Among 12 crystals of three elements, I look for one with a density of 6.37 g/cm³, allowing 0.20 g/cm³ either way. Each candidate is calculated separately with r2SCAN+D3(BJ) in VASP. The table below gives the mean atomic mass of each candidate, which is known in advance.

| candidate | structure | mean atomic mass (u) |
|---|---|---|
| TiSn2S6 | C2/m | 53.1 |
| Mg2PBr | R3m | 39.9 |
| Hf3TiSe8 | C2/m | 101.3 |
| GaAlP2 | Cm | 39.7 |
| ReMo3S8 | P-6m2 | 60.9 |
| CdSnO2 | P2_1/m | 65.8 |
| LiAlO2 | R-3m | 16.5 |
| BiSeCl | Pnma | 107.8 |
| Ca2PbO4 | Pbam | 50.2 |
| SnPbO2 | P4mm | 89.5 |
| SiPCl | Cc | 31.5 |
| Si4TeS7 | P1 | 38.7 |

Within crystals of three elements, the earlier data show that a higher mean atomic mass usually means a higher density. This guides which crystal I look at next.

First I calculate Ca2PbO4, which gives 6.06 g/cm³. Too low, so the next candidate should have a higher mean atomic mass. I pick TiSn2S6, with 53.1 u, which gives 4.03 g/cm³. The rule of thumb fails for TiSn2S6: its result lies further from the target. So the mean atomic mass is only part of the picture, and I keep searching. Since the value is too low, I choose a crystal with a higher mean atomic mass, namely SnPbO2 at 89.5 u. Its result is 8.15 g/cm³. Fitting a straight line through the two latest results, I estimate a mean atomic mass of about 73.8 u. No remaining crystal is closer than CdSnO2, with 65.8 u, which gives 6.49 g/cm³. This crystal meets the requirement, so no further candidates need to be checked.